**Finding the biaxial strain in the (001) plane that gives NbPS4 (I-4) the wanted strain normal to the plane**

The question here is what biaxial strain in the (001) plane brings the strain normal to the plane of NbPS4 (I-4) to -1.0 %, to within 0.2 %. Calculations with PBE in SIESTA answer it. For this check, the available settings are -2, -1, +1 and +2 %, so the answer has to come from one of those.

Starting at +2 % gives -2.1 %.

The value so far is too low. Since a crystal that is stretched in a plane usually gets thinner across it, the next run goes to +1 %, which gives -1.1 %. That is within the tolerance, so the search stops here.